Goal: find the pressure at which the lattice parameter c of Al2GaP2N (P3m1) equals 9.0531 Å to within 0.0080 Å. Method: RPBE calculations in SIESTA 5.4.2. Only the following settings can be used in a run: 0, 1.5, 3 and 4.5 GPa.

The first run, at 0 GPa, gives 9.0754 Å. The next run uses 3 GPa and gives 9.0001 Å. This choice follows from two facts: the value so far is too high, and pressure usually shortens the lattice parameters. A linear estimate from the last two runs puts the target near 0.9 GPa. We use the closest available setting, 1.5 GPa. It gives 9.0366 Å. No available setting meets the tolerance. The settings 0 GPa and 1.5 GPa are neighbours, and the target of 9.0531 Å falls between their results. Of these, 1.5 GPa comes closest, with 9.0366 Å. Linear interpolation between them places the target at about 0.9 GPa.